The question is which biaxial strain in the (001) plane brings the volume per atom of NaAgO (half-Heusler) to 14.1 Å³, within 0.1 Å³. Runs with PBEsol in VASP 6.6.1 are used to find it. The calculations are available only at the following settings: -2, -1, 0, +1 and +2 %.

The search begins at 0 %, which gives 14.5 Å³. The last result was too high. The correction follows from the fact that stretching a crystal usually gives it more volume. The next run was made at -1 %. This gave 14.3 Å³. A straight line through the last two runs reaches the target at about -2.0 %. The nearest available setting is -2 %, which gives 14.1 Å³. This value is within the tolerance. The search ends after three runs.

All runs are collected in the following table. They appear in the order in which they were carried out.

| strain (%) | volume per atom (Å³) |
|---|---|
| 0 | 14.5 |
| -1 | 14.3 |
| -2 | 14.1 |